The task is to find which of 11 crystals of three elements has a minimum direct gap of 1.67 eV, to within 0.10 eV. The minimum direct gap is calculated for one candidate at a time with r2SCAN+rVV10 in VASP 6.6.1. Relaxed structures from HSE06+D3 served as the starting point for these calculations. The candidates and their known mean atomic masses are listed below.

```
candidate,structure,mean atomic mass (u)
In2TeSe,P-3m1,109
Bi2S2O,P4/nmm,100
Sc2Te2S,R-3m,75
AlSbCl6,C2/m,45
Bi2Te2S,R-3m,141
Mo2SeS3,Pm,61
HgH6C2,P2_1/c,26
H7C11N,P2_1/c,8
P2Te2S,R-3m,70
MgPSe3,R-3,58
HfW2O8,P-3m1,61
```

Earlier results for crystals of three elements show that those with a higher mean atomic mass mostly have a smaller minimum direct gap. This guides the choice of candidates. Starting with Bi2S2O, the minimum direct gap comes out at 1.07 eV. This is below the target, so a crystal with a lower mean atomic mass was chosen next: Sc2Te2S, whose mean atomic mass is 75 u. It gives 1.12 eV. Next comes Mo2SeS3, chosen for its lower mean atomic mass of 61 u because the last result was too low, and it yields 1.70 eV. That matches the target of 1.67 eV, so this is the crystal being looked for.